## A search of crystals that contain tantalum for a specified elastic constant C11

We sought, among 9 crystals that contain tantalum, a crystal with an elastic constant C11 of 460.61 GPa to within 10.00 GPa. Candidates were calculated one after another with PET-OMat-S using UPET. Values of the mean nearest-neighbour distance from earlier calculations are collected for all candidates in the following table.

```
candidate,mean nearest-neighbour distance (Å)
TiTa2N3 (P-6),2.078
TiTa2CN2 (P-6m2),2.214
TaAlRu2 (P4/mmm),2.674
ZrTa2N3 (P-3m1),2.218
TaVN2 (P-6m2),2.137
ZrTaSiC (R3m),2.350
HfTaVC2 (R3m),2.162
TiTaAl2 (P4/mmm),2.834
Ti2TaRu4W (P4/mmm),2.696
```

For crystals that contain tantalum, earlier results indicate that the elastic constant C11 is mostly lower where the mean nearest-neighbour distance is larger. The search made use of this relation.

For TaAlRu2, the first candidate, the calculation yields 359.99 GPa. Since the result is too low, ZrTaSiC, whose mean nearest-neighbour distance is smaller at 2.350 Å, was calculated next, giving 250.53 GPa. Contrary to the rule of thumb, the result for ZrTaSiC moved away from the target, indicating that the mean nearest-neighbour distance is not the only factor. With the value below the target, the search moved to TiTa2N3, a crystal with a smaller mean nearest-neighbour distance (2.078 Å), which gives 456.19 GPa. With the tolerance met, this crystal is identified as the one sought.